## Candidates for a target formation energy among crystals that contain potassium

Which of 12 crystals that contain potassium has a formation energy of 0.459 eV/atom within 0.100 eV/atom? Candidates are calculated one at a time with r2SCAN in GPAW. For guidance, the already known mean atomic mass of the candidates is tabulated below.

<table>
<tr><th>candidate</th><th>mean atomic mass (u)</th></tr>
<tr><td>KMgF3 (cubic perovskite)</td><td>24.08</td></tr>
<tr><td>KYNb2O6 (I-42m)</td><td>40.98</td></tr>
<tr><td>RbKS3 (Cmc2_1)</td><td>44.15</td></tr>
<tr><td>K2WBrCl5 (I4mm)</td><td>57.69</td></tr>
<tr><td>K2PdF4 (P4/mmm)</td><td>37.23</td></tr>
<tr><td>CsKMgS2 (P-4m2)</td><td>52.09</td></tr>
<tr><td>KIn2SbC (P4mm)</td><td>80.50</td></tr>
<tr><td>KNbO3 (cubic perovskite)</td><td>36.00</td></tr>
<tr><td>K2LiLuCl6 (R-3m)</td><td>47.28</td></tr>
<tr><td>K3LaCl6 (Fm-3m)</td><td>46.89</td></tr>
<tr><td>KIn2PC (P4mm)</td><td>62.34</td></tr>
<tr><td>KIn2AsC (P4mm)</td><td>71.13</td></tr>
</table>

For crystals that contain potassium, earlier results show that those with a higher mean atomic mass mostly have a higher formation energy. The next candidate is chosen on this basis.

Starting with KMgF3, the calculated formation energy is −3.568 eV/atom. The result is below the target, so the next candidate has a higher mean atomic mass: KIn2PC, at 62.34 u. It gives 0.333 eV/atom. To raise the value, a crystal with a higher mean atomic mass is taken: KIn2AsC, at 71.13 u. Its result is 0.314 eV/atom. The result for KIn2AsC moved away from the target, contrary to the rule of thumb. The mean atomic mass is therefore not the only factor. The search continues. To raise the value, a crystal with a higher mean atomic mass is taken: KIn2SbC, at 80.50 u. Its result is 0.411 eV/atom. This crystal satisfies the requirement, so no further candidates are checked. Total: four runs.